Screening films with (11-20) faces for a target ionisation energy

This memo tracks a search over 9 films with (11-20) faces. Target ionisation energy: 3.177 eV, within 0.060 eV. Runs use LDA in CP2K 2026.2, one crystal at a time. Geometry relaxation was done with a different method, PBEsol, before these calculations.

From earlier calculations, the band gap of every candidate is known. It is listed below.

| candidate | crystal structure | film | band gap (eV) |
|---|---|---|---|
| InBP2(11-20) | R3m | 7.3 Å | 0.6 |
| Na6BiSb(11-20) | P-6m2 | 5.4 Å | 0.4 |
| Hg5Ge3Sn2S5(11-20) | – | 9 Å, Sn at the surface | 0.5 |
| Sc2SeSO(11-20) | P6_3mc | 7.1 Å | 1.6 |
| ZnGeO3(11-20) | R-3 | 5.0 Å | 2.0 |
| Zn4CdSe5(11-20) | R3m | 4.0 Å | 2.3 |
| GaIn2As2P(11-20) | P3m1 | 4.2 Å | 1.6 |
| SiGe(11-20) | R-3m | 7.9 Å, H-capped | 1.2 |
| CdHg2S3(11-20) | P3m1 | 4.2 Å | 1.5 |

For films with (11-20) faces, earlier results show a trend: those with a larger band gap mostly have a higher ionisation energy. The search uses this. InBP2(11-20) is calculated first and gives 5.213 eV. Above target. Next candidate: Na6BiSb(11-20), whose band gap is smaller at 0.4 eV. Result: 3.152 eV. That matches the target of 3.177 eV. This is the crystal sought.